The aim is to find, among 12 molybdenum-doped crystals that contain nitrogen, a crystal whose change in volume per atom is within 0.08 % of -0.52 %. Each candidate is calculated in turn with PBEsol in the unnamed code. The distance to the site's neighbours of each candidate, known from earlier calculations, is listed below.

```
candidate    crystal structure                      defect  mean distance to neighbours (Å)
V2N3                     P-3m1  Mo-doped, cell of 35 atoms                           2.0580
Zr4Ta3VC4N4               P3m1  Mo-doped, cell of 32 atoms                           2.1938
TaN                    WC type  Mo-doped, cell of 36 atoms                           2.2087
HfTaCN                      Cm  Mo-doped, cell of 24 atoms                           2.1976
Ta4NbN5                  P-6m2  Mo-doped, cell of 40 atoms                           2.2033
Mg2TaN3                   C2/m  Mo-doped, cell of 36 atoms                           2.0893
Nb2W2CN3                    Pm  Mo-doped, cell of 24 atoms                           2.2026
Ta3CN2                     R32  Mo-doped, cell of 24 atoms                           2.2139
ZrN                  rock salt  Mo-doped, cell of 32 atoms                           2.2753
Zr2NbC2N                 P-3m1  Mo-doped, cell of 24 atoms                           2.2418
GaN                   wurtzite  Mo-doped, cell of 36 atoms                           2.0065
Zr3HfCN3                  Pmmm  Mo-doped, cell of 32 atoms                           2.2952
```

Among molybdenum-doped crystals that contain nitrogen, a larger distance to the site's neighbours has mostly gone with a smaller change in volume per atom in earlier results. The choice is guided by this.

The search begins with Mo-doped ZrN, with a change in volume per atom of -1.08 %.

A smaller distance to the site's neighbours should raise the result, so Mo-doped Ta3CN2 (2.2139 Å) is calculated next, giving -0.72 %.

A straight line through the last two results puts the target at a distance to the site's neighbours of about 2.1798 Å. Of those left, Mo-doped Zr4Ta3VC4N4 (2.1938 Å) comes nearest and gives -0.72 %.

Since the result is too low, we turn to a smaller distance to the site's neighbours and take Mo-doped Mg2TaN3 (2.0893 Å). It gives -0.61 %.

The value falls short of the target, so Mo-doped V2N3, with a smaller distance to the site's neighbours of 2.0580 Å, comes next and gives 1.01 %.

The search stopped without a match. A distance to the site's neighbours between 2.0580 Å and 2.0893 Å would be expected from the results and the guiding rule, but no candidate left to try falls in that range. The value closest to it was -0.61 %, obtained for Mo-doped Mg2TaN3.